I need the strain along the line at right angles to a shortest lattice vector under uniaxial stress at which CrSBr (single layer) has a band gap of 0.46 eV, with a tolerance of 0.01 eV. To find it I ran PBE calculations in VASP at several settings. Only the following settings can be run: -2.4, -1.2, 0, +1.2 and +2.4 %.

Starting point: 0 %, with a result of 0.50 eV. This is above the target, but one run alone does not show the trend. The second run, at −1.2 %, gives 0.53 eV.

From the last two runs, a linear estimate points to about +1.6 %, so I chose +1.2 % as the nearest available setting. It gives 0.46 eV. That meets the target within tolerance. I ended the search after three runs.